Searching crystals of four elements for a given formation energy

Which of 10 crystals of four elements has a formation energy of -2.51 eV/atom, within 0.10 eV/atom? To answer this, the candidates are calculated one at a time with PBE in CP2K. For each candidate, the mean nearest-neighbour distance is already known from earlier calculations. The following table gives these values.

| candidate | mean nearest-neighbour distance (Å) |
|---|---|
| In3CuAg2Sn2 (Pm) | 2.77 |
| Li3NbTe2S2 (Cmm2) | 2.46 |
| ZrPbSeO2 (P4/mmm) | 2.41 |
| Ti2TaVMo2 (Pmma) | 2.71 |
| Mg2ZnCdO4 (P4/mmm) | 2.24 |
| TaNb3As2P2 (Pmm2) | 2.58 |
| ScCd2CuS4 (I-42m) | 2.42 |
| Al2InAsP2 (Cm) | 2.43 |
| Ba3TaSn2O9 (P4/mmm) | 2.24 |
| ZrTiZn2O6 (R-3) | 1.98 |

The choice is guided by earlier results. For crystals of four elements, those with a larger mean nearest-neighbour distance mostly show a higher formation energy.

The search starts with ZrPbSeO2. It gives -1.85 eV/atom.

The value is too high. So the search moves to a smaller mean nearest-neighbour distance. The next candidate is Mg2ZnCdO4 (2.24 Å), which gives -1.77 eV/atom.

This is further from the target than before, although the rule of thumb said otherwise. The case of Mg2ZnCdO4 shows that the mean nearest-neighbour distance is not all that counts. The search goes on. Since the last result exceeded the target, ZrTiZn2O6 was tried next, as its mean nearest-neighbour distance of 1.98 Å was smaller. It gave -2.44 eV/atom.

So this crystal meets the target of -2.51 eV/atom. The search stops.